The biaxial strain in the (010) plane is sought at which Al2Ga2InP5 (Imm2) has a mean nearest-neighbour distance of 2.3718 Å, with a tolerance of 0.0020 Å. Calculations with vdW-DF-cx in SIESTA 5.4.2 decide the question. The set of permitted settings is restricted to -3.6, -2.4, -1.2 and 0 %.

A first calculation at 0 % returns 2.4024 Å. The current result is too high, and stretching a crystal usually moves its atoms apart. The search therefore moves to -1.2 %. Result: 2.3871 Å. A straight line through the two most recent runs puts the target at roughly -2.4 %. The next run uses -2.4 %, the closest possible setting, and yields 2.3708 Å. The deviation from 2.3718 Å is within the tolerance. The search is complete after three runs.